For ScPdSb (half-Heusler), the biaxial strain in the (110) plane was varied to bring the density to 7.240 g/cm³, within 0.007 g/cm³. Each run was a SevenNet-l3i5+D3(BJ) calculation in SevenNet 0.13.0. Runs were possible only at the settings 0, +0.75, +1.5 and +2.25 %, so the calculations were limited to these values.

The first setting tried was 0 %, and the result was 7.280 g/cm³. At this point the value was too high. From physics, stretching a crystal usually lowers its density. Following this, +0.75 % was run next and gave 7.235 g/cm³. Since this lay within the tolerance, no further runs were needed, and two runs had been made in total. Interpolating between the runs, exactly 7.240 g/cm³ would have been reached at about +0.667 %.